Screening films that contain indium for a specified ionisation energy

Which of 10 films that contain indium has an ionisation energy of 4.628 eV, within 0.030 eV? We calculate the ionisation energy with PBE in VASP, one candidate at a time. The crystal structures used here come from an earlier relaxation with r2SCAN.

The starting point is the band gap of each candidate, which earlier calculations supply as follows.

```json
[
  {"candidate": "InN(110)", "crystal structure": "zinc blende", "film": "3.5 Å", "band gap (eV)": 1.163},
  {"candidate": "InAs(110)", "crystal structure": "zinc blende", "film": "10.7 Å", "band gap (eV)": 0.641},
  {"candidate": "AlIn2As3(100)", "crystal structure": "I-4m2", "film": "8.4 Å", "band gap (eV)": 1.062},
  {"candidate": "InI(001)", "crystal structure": "Cmcm", "film": "9.3 Å", "band gap (eV)": 1.812},
  {"candidate": "In3SbAsP(100)", "crystal structure": "Imm2", "film": "10.9 Å", "band gap (eV)": 0.488},
  {"candidate": "ScAlIn2N4(010)", "crystal structure": "Cm", "film": "8.5 Å", "band gap (eV)": 1.155},
  {"candidate": "Ga3In3Sb2As4(010)", "crystal structure": "Cm", "film": "19.2 Å", "band gap (eV)": 0.275},
  {"candidate": "InP(11-20)", "crystal structure": "wurtzite", "film": "8.3 Å", "band gap (eV)": 1.498},
  {"candidate": "AlGaIn3Sb5(11-20)", "crystal structure": "R3m", "film": "9.0 Å", "band gap (eV)": 0.772},
  {"candidate": "Cs2NaInCl6(110)", "crystal structure": "Fm-3m", "film": "14.8 Å", "band gap (eV)": 2.901}
]
```

The choice of candidates draws on earlier results for films that contain indium: within this group, a higher ionisation energy mostly accompanies a larger band gap. The first candidate is AlIn2As3(100), and its ionisation energy comes out as 4.979 eV. Since the result exceeds the target, the next candidate has a smaller band gap. We take InAs(110) (0.641 eV) and find 4.836 eV. The value lies above the target. We therefore choose In3SbAsP(100), with a smaller band gap of 0.488 eV, and obtain 4.627 eV. Here the result agrees with the target of 4.628 eV, which identifies this crystal as the one sought.